At which biaxial strain in the (0001) plane does the minimum direct gap of ScGe2BiTe5 (P3m1) come to 0.750 eV, within 0.005 eV? This is determined from TASK calculations carried out in VASP 6.6.1. The crystal structures used here had previously been relaxed with r2SCAN+rVV10. Calculations can be carried out only at -3, -2, -1 and 0 %.

Starting at 0 %, the calculation returns 0.761 eV. The search began at an extreme of the available settings. The value obtained there was too high, which leaves only settings on one side. Of these, -2 % is taken next and gives 0.691 eV. As the runs at -2 % and 0 % lie on either side of the target, the setting -1 % between them is tried next and gives 0.735 eV. The search ends without a suitable setting. Although 0.750 eV lies between the results for the adjacent settings -1 % and 0 %, both fall outside the tolerance. The nearer result is that for 0 %, 0.761 eV, and a straight line between the two reaches the target at about -0.4 %.